At which biaxial strain in the (001) plane does the strain normal to the plane of AgNbO3 (P4/mbm) reach -0.44 %, within 0.09 %? We answer this with a series of PBEsol calculations in Quantum ESPRESSO 7.5. Runs were possible at -2, -1, +1 and +2 % and at no other settings, which limits the question to these points.

The search opens with a run at -2 %, which gives 1.02 %. The value so far was too high. Because a crystal that is stretched in a plane usually gets thinner across it, the next run used +1 %, which gave -0.43 %. The result falls within the tolerance, which ends the search after two runs.